## Adjusting strain along [100] under uniaxial stress to obtain a given volume per atom for SnSiO4 (C2)

Aim: the strain along [100] under uniaxial stress that brings the volume per atom of SnSiO4 (C2) to 18.96 Å³, within 0.03 Å³. Method: PBE in VASP. My calculations are restricted to the settings -2, -1, 0, +1 and +2 %, so I cannot evaluate any value in between.

I start at 0 %. The result is 18.81 Å³.
The last run left the value too low. Given that stretching a crystal usually gives it more volume, the next setting should be +1 %. With it I get 18.96 Å³.
That meets the target of 18.96 Å³ within the tolerance, and the search ends after two runs.